Reaching a chosen band gap in InTe (P-6m2) by adjusting biaxial strain in the (0001) plane

For InTe (P-6m2), we search for the biaxial strain in the (0001) plane that yields a band gap of 0.300 eV, allowing a deviation of 0.020 eV. Each trial is a calculation with PBE+D3(BJ) in VASP. In answering it, we can draw only on calculations at -1.5, -0.75, 0 and +1.5 %, the settings at which runs are possible.

The first run, at 0 %, gives 0.174 eV. The value so far lies below the target. Since one run cannot show the direction to go, we try +1.5 % next and obtain 0.000 eV. Drawing a straight line through the two latest results, we expect the target near -1.09 %. We therefore run at -0.75 %, the closest setting available, and obtain 0.313 eV. Since this is within the tolerance, no further runs are needed, and the search ends after three runs.